## Finding a crystal with a given effective electron mass among crystals that contain lead

We search 12 crystals that contain lead for a crystal whose effective electron mass is 0.186 mₑ to within 0.030 mₑ. Each candidate is calculated separately with WC, using SIESTA. The following table collects the minimum direct gap of the candidates, as obtained in earlier calculations.

```
candidate           minimum direct gap (eV)
CdPbS2 (P3m1)                         1.786
Hg3PbTe4 (P-43m)                      1.002
BaPbC2S2N2Cl2 (Pm)                    2.843
ZrHf2Pb3O9 (Pmm2)                     2.503
Ba2ZrPbO6 (P4/mmm)                    1.424
HfTiPb2O6 (Amm2)                      2.583
HfTiPb2O6 (P4/mmm)                    1.654
BaZr2PbO6 (Amm2)                      3.671
MgPbS2 (R3m)                          1.717
PbSbS2Br (C2/m)                       1.239
HfTiPb2O6 (R3m)                       2.609
ZrTiPb2O6 (R3m)                       2.620
```

The choice is guided by earlier results for crystals that contain lead, in which a larger minimum direct gap mostly goes with a larger effective electron mass.

BaZr2PbO6 is the first candidate. Its result is 0.609 mₑ. The result is too high. Going to a smaller minimum direct gap leads us to ZrHf2Pb3O9 (minimum direct gap 2.503 eV), with a result of 0.299 mₑ. From a straight line through the two most recent results, the target corresponds to a minimum direct gap of about 2.077 eV. The closest remaining crystal is CdPbS2 (1.786 eV), with a result of 0.388 mₑ. This goes against the rule: CdPbS2 is further from the target, not closer. The minimum direct gap evidently does not decide everything, and the search goes on. Because the last result is too high, the next choice is PbSbS2Br, a crystal with a smaller minimum direct gap (1.239 eV). It gives 0.289 mₑ. Because the last result is too high, the next choice is Hg3PbTe4, a crystal with a smaller minimum direct gap (1.002 eV). It gives 0.188 mₑ. That is within the tolerance, so the search ends with this crystal.